# Setting the density of HfWN2 (P-6m2) by adjusting the biaxial strain in the (10-10) plane

Using LDA in the unnamed code, I searched for the biaxial strain in the (10-10) plane at which HfWN2 (P-6m2) has a density of 15.552 g/cm³, within 0.030 g/cm³. Keep in mind that calculations could only be done for -1, 0, +1 and +2 %.

At 0 %, the first calculation comes out at 15.335 g/cm³.

Here the physics helps: stretching a crystal usually lowers its density. With the current value too low, the search moves to −1 %, giving 15.550 g/cm³.

Close enough: the result is within tolerance, and two runs were needed in total.